Problem: at which strain along [001] under uniaxial stress does the density of Cu9Ag3Sn4 (Pm) reach 8.86 g/cm³, within 0.01 g/cm³? We answer this with calculations using PBE in VASP 6.6.1. Only the settings 0, +1.5, +3 and +4.5 % are available for the calculations.

Start with a run at 0 %. This gives 8.95 g/cm³. We have a value that is too high. It is known that stretching a crystal usually lowers its density. That points the search toward +3 %. With +3 % we obtain 8.86 g/cm³. This is within the tolerance. The search ends here.